We wish to know the pressure at which the maximum atomic spin moment of Sr2HfMnO6 (P4/mmm) comes to 2.561 μB, give or take 0.004 μB. Calculations with PBEsol, carried out in GPAW 26.7.0, will settle the question. We are restricted to the settings 0, 5, 10, 15 and 20 GPa, since runs are possible at these and at no others.

At 0 GPa the calculation gives 2.643 μB. The opening run, at an extreme setting, gave too high a value. That leaves settings on a single side. Next is 10 GPa, with a result of 2.596 μB.

The direction was correct but the distance too small, so 20 GPa comes next, giving 2.562 μB. This meets the target of 2.561 μB within the tolerance, and the search ends after three runs.